The share of Bi replaced by Sb at which the mean nearest-neighbour distance of Sn2Bi2O7 (Fd-3m) equals 2.1467 Å within 0.0005 Å is sought. Calculations are carried out with PBE in Quantum ESPRESSO. Calculations can be performed only at 0, 25, 50, 75 and 100 %.

Starting at 25 %, the first result is 2.1499 Å. As the value exceeds the target and the direction of change is not yet known, a further run at 0 % is carried out. It yields 2.1601 Å. The value moved away from the target. The setting is therefore changed in the opposite direction, to 50 %, where 2.1484 Å is obtained.

The direction of the last step was correct, but its size was too small. A further step to 100 % gives 2.1455 Å. The last two runs are joined by a straight line, which meets the target at roughly 79 %. A run at 75 %, the nearest available setting, yields 2.1468 Å. With this result inside the tolerance, the search is complete after five runs.